The question is at which share of Se replaced by Te the work function of ZrSe2 (single layer) reaches 4.92 eV, within 0.01 eV. Calculations with PBEsol in VASP 6.6.1 provide the answer. Calculations are available only at 25, 50, 75 and 100 %, so the search is confined to these settings.

The search begins at 25 %, where the value is 5.10 eV. With the first run placed at one end of the range of settings and its result too high, the remaining candidates all lay on one side, and the following run, at 75 %, gave 4.93 eV. This is close enough to the target of 4.92 eV, and the search ended after two runs.